Worked solution: a target volume per atom among crystals that contain calcium

I search 12 crystals that contain calcium for a volume per atom of 32.8 Å³, allowing 0.9 Å³. One candidate at a time, I compute the volume per atom with PBE in VASP.

The mean atomic mass of each candidate is already known and listed below.

| candidate | mean atomic mass (u) |
|---|---|
| K2Ca2BiAs (P4mm) | 73.71 |
| Ca7Fe4Ge13 (P4/m) | 60.34 |
| Ca3Mn2FeGe6 (Immm) | 60.14 |
| Ca4SeS3O12 (Pm) | 26.37 |
| CaMn5Ir2 (Amm2) | 87.40 |
| NaCaLaCl6 (P312) | 46.08 |
| Ca4LiGaAs4 (Cm) | 53.67 |
| BaCa7Zn4S12 (Pm) | 44.34 |
| CaBe3O4 (P-62c) | 16.39 |
| Ca6GaAu (C2/m) | 63.40 |
| CaCd2 (P6/mmm) | 88.30 |
| CsCaIBr2 (P4/mmm) | 91.94 |

I choose using a trend from earlier results for crystals that contain calcium: where the mean atomic mass is higher, the volume per atom is mostly larger as well.

1. For K2Ca2BiAs, my first candidate, I obtain 37.8 Å³.
2. Too high. I move to a lower mean atomic mass and choose Ca3Mn2FeGe6 (60.14 u), which gives 18.2 Å³.
3. Linear estimate: a mean atomic mass of about 70.25 u. Among the remaining crystals Ca6GaAu is closest, with 63.40 u, and I find 33.3 Å³.

That matches the target of 32.8 Å³ within the tolerance, so I stop here.